Target: a mean nearest-neighbour distance of 1.870 Å for AlN (wurtzite), with a tolerance of 0.001 Å. We vary the biaxial strain in the (11-20) plane and calculate each case with PBEsol in Quantum ESPRESSO 7.5. The available runs are at -2.4, -1.6, -0.8 and 0 % only.

At 0 % the result is 1.893 Å. The value so far is too high. Since stretching a crystal usually moves its atoms apart, the next setting to try is −1.6 %, and it gives 1.877 Å. Drawing a line through the last two points puts the target near −2.30 %. We take −2.4 %, the closest option, and get 1.870 Å. That lands within the tolerance around the target 1.870 Å, and we stop.